## Which of the crystals that contain zinc meets a set volume per atom

We search 14 crystals that contain zinc for one with a volume per atom of 32.9 Å³, within 0.8 Å³, computing candidates one by one with WC in SIESTA. The table below lists the mean atomic mass of each candidate, which is already known.

```
candidate             mean atomic mass (u)
ZnCdGeO4 (Imma)                      44.92
Mg2ZnPd (Heusler)                    55.10
ZnGeN2 (I-42d)                       41.51
Mg3ZnSe4 (P3m1)                      56.77
Zn4HgSe2S3 (Cm)                      71.62
ZnCdSn2Sb4 (I-4)                    112.78
Zn3CdO4 (Cm)                         46.57
Zn4CdCoO6 (R3)                       44.07
LaZn2InAs (P4/nmm)                   91.88
ZnGeH6 (R-3)                         18.01
LiZnP (half-Heusler)                 34.43
K4ZnAs2 (C222_1)                     53.09
KMg3ZnAsO3 (Amm2)                    33.37
MgZn2Al3Sb3Te3 (Cm)                  82.01
```

For crystals that contain zinc, earlier results mostly pair a higher mean atomic mass with a larger volume per atom. Candidates are picked with this in mind.

Starting from ZnCdGeO4, the calculated volume per atom is 11.8 Å³. Below target, so we choose a higher mean atomic mass. ZnCdSn2Sb4 (112.78 u) gives 33.4 Å³. That matches the target of 32.9 Å³, and the search among crystals stops here.